The goal is a volume per atom of 21.11 Å³, within 0.03 Å³, for Ga4AsP3 (P-43m), and the setting we vary is the strain along [110] under uniaxial stress. All runs use PET-MAD-S 1.6 in UPET 0.3.1. The settings open to us are -2.4, -1.2, 0, +1.2 and +2.4 %, and no runs are possible in between.

Starting from 0 %, the result is 20.85 Å³. Our current value is too low. Physics points the way here: stretching a crystal usually gives it more volume. Following that, we moved to +2.4 % and obtained 21.12 Å³. This lies within the tolerance of the target, so the search ends here, after two runs.